Which of 11 crystals that contain platinum reaches a mean nearest-neighbour distance of 2.6468 Å, within 0.0100 Å? To answer this, I computed the mean nearest-neighbour distance of one candidate at a time with PET-OMat-S in UPET. The table below gives the known mean atomic mass of every candidate.

| candidate | mean atomic mass (u) |
|---|---|
| Ni2PdPtSi4 (Pm) | 66 |
| CuPtMo2 (P4mm) | 113 |
| In3Pt3Sn2 (Pm) | 146 |
| PdPt5 (P-6m2) | 180 |
| TaAlCoPt (P4mm) | 115 |
| Fe2CoPt (P-6m2) | 91 |
| PtRu5 (Pmmm) | 117 |
| Li2Cd2Pd7Pt5 (I-42m) | 122 |
| PtSi (Pnma) | 112 |
| Fe2Co2Ni3Pt (I4mm) | 75 |
| TiNbAl3PtRu4 (Amm2) | 82 |

For crystals that contain platinum, previous results indicate that the mean nearest-neighbour distance is mostly larger when the mean atomic mass is higher. This guided my selection.

I began with Fe2Co2Ni3Pt and found a mean nearest-neighbour distance of 2.5189 Å. That is too low. Moving to a higher mean atomic mass, I calculated CuPtMo2, whose mean atomic mass is 113 u, and found 2.6476 Å. This crystal is therefore the one I was looking for.